Searching crystals that contain cadmium for a target band gap

Using r2SCAN in GPAW, we calculate the band gap of 10 crystals that contain cadmium one by one until one reaches 1.12 eV, within 0.07 eV.

The table below lists the formation energy of each candidate, taken from earlier calculations.

| candidate | structure | formation energy (eV/atom) |
|---|---|---|
| BeCd4Te3Se2 | Cm | -0.61 |
| Cd6Te5Se | P2/m | -0.43 |
| CdAg | CsCl type | -0.07 |
| Mg2Cd2HgTeSe4 | C2 | -0.88 |
| TiCd | R-3m | 0.09 |
| MgZnCd2Te4 | Pm | -0.67 |
| ScCdCuO3 | P3m1 | -1.90 |
| Cd10Te8SeS | Pm | -0.59 |
| BeCd2SeS2 | Imm2 | -0.87 |
| Mg3ZnCd2Te6 | P31m | -0.81 |

For crystals that contain cadmium, previous results suggest a simple guide: where the formation energy is higher, the band gap is mostly smaller. The candidates are picked with this in mind.

The search starts with MgZnCd2Te4, which gives 1.49 eV. Because this is too high, we try Cd6Te5Se, which has a higher formation energy (-0.43 eV/atom), and obtain 0.00 eV. Joining the last two results by a straight line, the target falls at a formation energy of roughly -0.61 eV/atom. Among those left, BeCd4Te3Se2 with -0.61 eV/atom is nearest, and its result is 1.08 eV. This crystal is the one that was looked for, so the search ends here.